## Screening crystals of space group P-42m by lattice parameter a

We calculate the lattice parameter a of 9 crystals of space group P-42m with PET-OMat-S+D3(BJ) in UPET 0.3.1, one candidate at a time, until one comes within 0.03 Å of 5.06 Å. The following table gives the mean atomic mass of each candidate, known before the search starts.

```
candidate,mean atomic mass (u)
Ga5CuSe8,74.6
CdHg3Br8,112.8
ZrHf3O8,62.9
CdHg3I8,144.1
Cd4TeSe2S,95.9
Cu2HgI4,119.3
In4Sb2AsP,101.1
Hg4TeSe2S,140.0
CdHg3Cl8,83.1
```

In earlier results for crystals of space group P-42m, the lattice parameter a was mostly larger where the mean atomic mass was higher. We use that to pick the next candidate.

We start with Ga5CuSe8, which gives 5.44 Å. Too high, so we pick a candidate with a lower mean atomic mass. ZrHf3O8 has 62.9 u and gives 5.06 Å. This is the crystal we were looking for, and the search ends here.